**Candidates from crystals of space group P-43m with a prescribed Young's modulus**

Which of 14 crystals of space group P-43m has a Young's modulus of 41.6 GPa within 7.0 GPa? To answer this, candidates were calculated one after another using MACE-MPA-0 as implemented in MACE.

Each candidate's mean nearest-neighbour distance is already known from earlier calculations, and the values are tabulated as follows.

| candidate | mean nearest-neighbour distance (Å) |
|---|---|
| NaLi4Ag3S4 | 2.624 |
| Na3LiCl4 | 2.553 |
| Na3LiBr4 | 2.702 |
| Y4MgP4O | 2.294 |
| Ga3InP4 | 2.426 |
| HfTi3Ni4Si4 | 2.414 |
| Ti3V5Cr16 | 2.523 |
| Ga3In5Pd4 | 2.720 |
| Y3ScNi4Sb4 | 2.709 |
| Ga3In5Ni4 | 2.607 |
| In4AsP3 | 2.602 |
| GaIn3As4 | 2.585 |
| NaHfCu3Se4 | 2.543 |
| Na3LiI4 | 2.937 |

Among crystals of space group P-43m, a larger mean nearest-neighbour distance has in earlier results mostly gone with a lower Young's modulus. The selection of candidates was guided accordingly.

1. The calculation for Ga3InP4, the first candidate, gives 103.0 GPa.
2. The value lies above the target. The next candidate, In4AsP3, has a larger mean nearest-neighbour distance of 2.602 Å and yields 69.6 GPa.
3. A linear estimate from the two most recent results places the target near a mean nearest-neighbour distance of 2.750 Å. The nearest remaining candidate is Ga3In5Pd4, with 2.720 Å, which yields 46.1 GPa.

The search thus ends with this crystal, whose value agrees with the target of 41.6 GPa within the tolerance.